At what biaxial strain in the (0001) plane does GaInSe2 (P6_3mc) get a band gap of 0.43 eV, within 0.02 eV? Calculations with rev-vdW-DF2 in VASP answer that. As for the grid, it covers -1.5, -1, -0.5 and 0 % and nothing in between, since no other settings could be run.

The first run, at 0 %, gives 0.27 eV. With the first run at the end of the range already too low, the search could only move one way. Running −0.5 % gave 0.37 eV. The last two results, joined by a straight line, hit the target at roughly −0.80 %. So next is −1 %, giving 0.47 eV. Neither −1 % nor −0.5 % gets within tolerance, although 0.43 eV lies between their results and no setting sits between them. Best of the two is −1 % with 0.47 eV. Linear interpolation suggests the target corresponds to about −0.80 %.